Searching over the thickness of a film with (110) faces for a wanted mean nearest-neighbour distance in ZnO (P4_2/mnm)

The target for ZnO (P4_2/mnm) is a mean nearest-neighbour distance of 1.867 Å, within 0.002 Å. The setting to find is the thickness of a film with (110) faces, and r2SCAN+D3(BJ) calculations in the unnamed plane-wave code are used for it. Calculations can be done at 5.9, 9.8, 13.7 and 17.6 Å and at no other setting.

The first run, at 13.7 Å, gives 1.906 Å. That is too high. One run alone does not tell which way to go, so the next is at 9.8 Å. It gives 1.894 Å. The last step helped but fell short, so we go on to 5.9 Å, which gives 1.867 Å. That is within the tolerance, so the search stops here.